The search seeks, among 12 crystals that contain tin, one with a band gap of 1.554 eV to within 0.100 eV, calculating each candidate in turn with HSE03 in the unnamed code. Structural relaxation preceded the calculations and was done with PBEsol.

The mean atomic mass of each candidate is already known:

\begin{tabular}{lr}
\hline
candidate & mean atomic mass (u) \\
\hline
Sn2SeS3 (R-3m) & 68.8 \\
Ge7Sn (P3m1) & 78.4 \\
Ge2SnPbSe4 (P4/mmm) & 98.4 \\
CdSnTe2 (R-3m) & 121.6 \\
BaSnO3 (cubic perovskite) & 60.8 \\
Sr2TiSnO6 (P4/mmm) & 43.8 \\
Ca2TiSnO6 (P4/mmm) & 34.3 \\
SrTi2SnO6 (P4/mmm) & 39.8 \\
Na8Ti3SnO12 (C2) & 26.6 \\
MoSiSn (P3\_212) & 80.9 \\
InCuSn2O6 (Pmm2) & 51.2 \\
Sr3Ru2SnO9 (P4/mmm) & 48.5 \\
\hline
\end{tabular}

The choice is guided by earlier results for crystals that contain tin, in which the band gap is mostly smaller where the mean atomic mass is higher. Ca2TiSnO6 is taken first and gives 3.166 eV. Too high, so the search turns to a higher mean atomic mass, choosing BaSnO3 (60.8 u), which gives 2.373 eV. From the last two results, a linear estimate gives a mean atomic mass of about 88.2 u. The closest candidate left is MoSiSn (80.9 u), which gives 0.524 eV. The last two results, joined by a straight line, point to a mean atomic mass near 69.7 u. Among those left, Sn2SeS3 at 68.8 u is closest, and it gives 1.292 eV. No untried candidate has a mean atomic mass between 60.8 u and 68.8 u, the interval in which the sought crystal is expected to lie according to the results so far and the rule guiding the search. The search therefore closed with Sn2SeS3 as the closest case, at 1.292 eV.